Question: which of 12 crystals of three elements has a mean nearest-neighbour distance of 2.59 Å, within 0.03 Å? The mean nearest-neighbour distance is calculated one candidate at a time with MACE-MPA-0 in MACE 0.3.16.

The mean atomic mass is already known for every candidate:

```
candidate,structure,mean atomic mass (u)
CoCuPt,I4mm,105.85
CaZn3O4,R3m,37.53
NbCo6Si6,P6/mmm,47.31
Ti2CoPd,Pmma,65.27
Mg2ZnS3,Immm,35.03
Fe3Co2Ni7,P2/m,58.02
Zn4CdO5,Imm2,45.39
Na2BrCl,P4/mmm,40.33
Al2B3P5,R3m,24.13
Sc2GaN3,P-6m2,33.61
Fe2CoNi,I-4m2,57.33
PtSn3Te8,P-3m1,131.00
```

Earlier results for crystals of three elements show that those with a higher mean atomic mass mostly have a larger mean nearest-neighbour distance. This guides the choice of the next candidate.

The search starts at Ti2CoPd, which gives a mean nearest-neighbour distance of 2.55 Å.

Too low, so a crystal with a higher mean atomic mass is next: CoCuPt (mean atomic mass 105.85 u). It gives 2.58 Å.

The result is close enough to 2.59 Å, and the search ends with this crystal.